The aim here is to find the biaxial strain in the (0001) plane at which MgTi2ZnO6 (R3) has a volume per atom of 10.53 Å³, give or take 0.01 Å³, using calculations with PBE in GPAW. Only certain settings are open to the calculations here, namely -0.5, 0, +0.5 and +1 %.

The opening run is made at 0 % and returns 10.59 Å³. At this point the value is too high. It is well established that stretching a crystal usually gives it more volume, so −0.5 % is the sensible next step. It gives 10.53 Å³. The result is within the tolerance, so the search finishes after two runs.